**Selecting a crystal by electron affinity from single layers**

Of 13 single layers, one is sought whose electron affinity comes to 3.69 eV, within 0.09 eV. Each candidate is calculated in turn with PBE+D3(BJ) in VASP 6.6.1.

The band gap of each candidate is known from earlier calculations and is listed below.

| candidate | band gap (eV) |
|---|---|
| GeSn3Se8 | 0.419 |
| GeSnS4 | 0.985 |
| NbSe2Br2 | 1.066 |
| In2Cd2O5 | 0.909 |
| ZnCdBr4 | 3.348 |
| Mg2ZnCl6 | 5.071 |
| Cd2AsI | 0.343 |
| TiPtSnSe6 | 0.470 |
| TaIrS4 | 0.453 |
| BiClO | 2.792 |
| CuAgI2 | 1.766 |
| CdSbSe3 | 0.895 |
| NbS2Cl2 | 1.637 |

Among single layers, a larger band gap has mostly gone with a smaller electron affinity in earlier results, and the search uses this as a guide. The search starts with CdSbSe3, which gives 4.81 eV. The result is too high. A crystal with a larger band gap follows, BiClO at 2.792 eV, and gives 4.64 eV. To lower the result, a crystal with a larger band gap is taken: ZnCdBr4 (3.348 eV). Its result is 3.72 eV. At 3.72 eV, ZnCdBr4 reaches the target of 3.69 eV, after three runs.